Tuning the mean nearest-neighbour distance of Ru7B3 (P6_3mc) by biaxial strain in the (10-10) plane

The aim is to find the biaxial strain in the (10-10) plane at which the mean nearest-neighbour distance of Ru7B3 (P6_3mc) reaches 2.132 Å, within 0.001 Å. This is determined by a series of r2SCAN calculations in VASP. Calculations are available only at the following settings: -2, -1, 0, +1 and +2 %.

The search begins at -2 %, where the result is 2.118 Å. The result up to this point is too low. Given that stretching a crystal usually moves its atoms apart, the setting -1 % is examined next. It gives 2.126 Å. The last two results, joined by a straight line, point to about -0.2 %. Calculation at the nearest available setting, 0 %, returns 2.132 Å. The result lies within the tolerance, so the search is concluded.